Crystals of space group P-43m that contain arsenic: selection by band gap

Sought: a crystal, out of 8 crystals of space group P-43m that contain arsenic, whose band gap is within 0.040 eV of 0.584 eV. Method: TPSS. Program: VASP. One candidate per run. The mean atomic mass of each candidate is already known:

```
candidate  mean atomic mass (u)
In4SbAs3                 100.73
Ga3BAs4                   64.96
GaAl3As4                  56.29
Ga3AlAs4                  66.98
GaB3As4                   50.23
AlB3As4                   44.89
Al4SbAs3                  56.81
Cu3AsSe4                  72.68
```

Earlier results for crystals of space group P-43m that contain arsenic show that those with a higher mean atomic mass mostly have a smaller band gap. This guides the choice of candidates. GaAl3As4 is taken first. Result: 1.198 eV. Too high. Moving to a higher mean atomic mass, Cu3AsSe4 (72.68 u) is calculated next and gives 0.000 eV. A straight line through the previous two results gives a mean atomic mass of about 64.69 u for the target. Next is Ga3BAs4 (64.96 u), the nearest remaining, with 0.581 eV. This crystal satisfies the tolerance for the target value 0.584 eV, which ends the search after three runs.